Our question is simple to state: what strain along [001] under uniaxial stress brings the volume per atom of ZrTiN2 (P4/mmm) to 10.85 Å³, to within 0.02 Å³? Calculations with r2SCAN in VASP 6.6.1 will tell us. Runs are available at -1.5, 0, +1.5 and +3 % and at no other settings.

The first run, at 0 %, gives 10.95 Å³.

Our current value is too high. Because stretching a crystal usually gives it more volume, the next run uses -1.5 %, and the result is 10.85 Å³. This result is close enough to the target, so the search stops after two runs.